This section determines the biaxial strain in the (0001) plane that brings the band gap of SnS2 (CdI2 type) to 1.858 eV, to within 0.010 eV, using r2SCAN+D3(BJ) as implemented in GPAW. Calculations are available only at the settings -1, -0.5, 0, +0.5 and +1 %.

Starting at 0 %, the calculation produces 1.746 eV. A second point is needed, as the value is too low but one run cannot show which way to go. At +0.5 %, the result is 1.685 eV. A straight line fitted to the previous two runs crosses the target at about -0.92 %. The next calculation uses the closest available setting, -1 %, and yields 1.852 eV. The target is met at -1 %, where the calculation gives 1.852 eV. This took three runs.